Among 12 crystals of space group I-42d, we seek one whose formation energy equals -0.36 eV/atom within 0.03 eV/atom, evaluating the candidates one after another with r2SCAN+D4 in the unnamed code. Values of the volume per atom from earlier calculations are available for all candidates and appear in the table that follows.

```
candidate	volume per atom (Å³)
Cd2SeS	26.74
LiGaS2	19.69
LiGaSe2	22.99
In2AsP	26.81
Zn2SeS	20.85
GaAlP2	20.21
Hg2SeS	27.41
Ga2SiS	21.25
AlGaBi2	31.78
GaAuS2	20.89
AgGaS2	21.23
InAgSe2	27.74
```

Previous results for crystals of space group I-42d suggest that their formation energy mostly rises with the volume per atom, being higher where the volume per atom is larger. This relation guided which candidates were tried.

1. The search starts with Hg2SeS, for which the formation energy is -0.25 eV/atom.
2. With the result too high, the search moves to Cd2SeS, whose volume per atom of 26.74 Å³ is smaller, and obtains -0.80 eV/atom.
3. This is too low, so a crystal with a larger volume per atom comes next: In2AsP, whose volume per atom is 26.81 Å³. It gives -0.37 eV/atom.

This crystal therefore meets the target of -0.36 eV/atom, which completes the search after three runs.